Calculations at the PBEsol level with GPAW 26.7.0 were used to find the pressure for which the volume per atom of Zn3As2 (Pn-3m) equals 19.08 Å³ to within 0.07 Å³. Only the settings 0, 1.5, 3 and 6 GPa could be sampled in the calculations.

A value of 19.88 Å³ resulted from the initial run at 0 GPa. The value obtained so far was too high. Since pressure lowers the volume per atom, the search moved to 1.5 GPa, which gave 19.46 Å³. The target is reached at about 2.9 GPa according to a straight line through the last two results. At 3 GPa, the closest available setting, 19.09 Å³ was found. Agreement within the tolerance was thereby reached after three runs, and the search was ended.